Target Young's modulus within crystals of space group R-3: candidate search

From 14 crystals of space group R-3, a crystal with a Young's modulus of 109.6 GPa, within 8.0 GPa, is to be found. Candidates are calculated singly with PET-OMAD-S in UPET.

The volume per atom of each candidate is known from earlier calculations and is listed below.

| candidate | volume per atom (Å³) |
|---|---|
| Zr3SnO8 | 11.4 |
| Li2NbVO6 | 9.8 |
| LiTaO3 | 11.1 |
| ZnPdF6 | 12.3 |
| Pd3PtAs8 | 17.9 |
| GaInF6 | 13.4 |
| CdPdF6 | 13.7 |
| Li2WGeO6 | 9.5 |
| MgGeSe3 | 22.2 |
| Li2TaAsO6 | 9.7 |
| MgTiO3 | 10.2 |
| TiNbAl10 | 15.9 |
| Li2NbSbSe6 | 21.6 |
| In6MoO12 | 12.3 |

Among crystals of space group R-3, a larger volume per atom has mostly been found together with a lower Young's modulus in earlier calculations, and the search is guided accordingly.

A Young's modulus of 253.0 GPa is obtained for Li2WGeO6, the first candidate. This is too high, so a crystal with a larger volume per atom is taken next: TiNbAl10, with 15.9 Å³. It gives 162.0 GPa. Too high. A larger volume per atom is chosen next, that of Li2NbSbSe6 (21.6 Å³), which yields 47.2 GPa. A straight line through the last two results puts the target at a volume per atom of about 18.5 Å³. Pd3PtAs8 comes nearest among those left (17.9 Å³) and gives 157.5 GPa. The search is recorded as unsuccessful after four runs. The volume per atom of the wanted crystal should lie between 17.9 Å³ and 21.6 Å³, as inferred from the results and the rule that guided the search. Among the untried candidates, none has a volume per atom in that range. Of the computed crystals, Pd3PtAs8 came closest, at 157.5 GPa.